**Candidates among crystals that contain zinc with a prescribed band gap**

A crystal with a band gap of 0.41 eV, to within 0.10 eV, is to be found among 13 crystals that contain zinc. Each candidate is calculated in turn with mBEEF in VASP. All calculations were performed on structures previously relaxed with r2SCAN. The following table gives the known mean atomic mass of each candidate.

```
candidate	structure	mean atomic mass (u)
LaZnPO	R-3m	62.82
ZnHg5Te6	I222	152.83
ZnSnAs2	I-42d	83.48
ZnSnAs2	Ama2	83.48
Cu2ZnSnS4	I-4	54.93
SrZnO2	Cmcm	46.25
Zn5Cd2S7	R3m	55.44
ZnHg2Te3	I2_12_12_1	141.56
Cu2ZnSnS4	I-42m	54.93
Zn2HgTe3	P1	119.02
Zn4SiGe3As8	C2	69.18
Zn4SeS3	Pmm2	54.58
Zn2Cd2TeS3	R3m	72.42
```

Earlier results for crystals that contain zinc show that those with a higher mean atomic mass mostly have a smaller band gap. This was used to guide the choice of candidates.

The search begins with Zn5Cd2S7, which gives 2.26 eV.

With the result too high, Zn2HgTe3 is taken next, as its mean atomic mass of 119.02 u is higher. It gives 0.35 eV.

The target 0.41 eV is thereby met, so this crystal was taken as the one looked for.